This section determines the biaxial strain in the (100) plane at which the volume per atom of LiC (Immm) reaches 10.923 Å³, within 0.020 Å³, using PET-OMAD-S calculations in UPET 0.3.1. Runs can be carried out at -2.25, -1.5, -0.75 and 0 %, and at no other setting.

The search begins at -1.5 %, where the result is 11.073 Å³. It is known that stretching a crystal usually gives it more volume. As the result so far is too high, the search moves to -2.25 %, where the value is 10.921 Å³.

The target of 10.923 Å³ is thereby met within the tolerance, and the search ends after two runs. Interpolation between the runs places a value of exactly 10.923 Å³ at about -2.240 %.